Screening crystals with the rock-salt structure for a specified Fermi velocity

A crystal with a Fermi velocity of 7.193 ×10⁵ m/s, within 0.200 ×10⁵ m/s, was sought among 9 crystals with the rock-salt structure. The Fermi velocity was calculated for one candidate after another with r2SCAN+D3(BJ) in VASP.

Listed below is the volume per atom of each candidate, taken from earlier calculations.

```
candidate  volume per atom (Å³)
GeC                        10.1
CuS                        14.0
HBr                        14.2
LiC                         9.4
AsTe                       25.1
CuTe                       19.9
GaSe                       20.0
LaO                        16.8
CuSe                       16.3
```

The candidates were chosen with the help of earlier results for crystals with the rock-salt structure, in which a larger volume per atom mostly goes together with a higher Fermi velocity. For LiC, the first candidate, the Fermi velocity came out as 5.621 ×10⁵ m/s. Too low, so the search moved to a larger volume per atom, choosing GeC at 10.1 Å³. It gave 7.109 ×10⁵ m/s. With this value the target of 7.193 ×10⁵ m/s is reached within the tolerance, and this crystal was taken as the answer after two runs.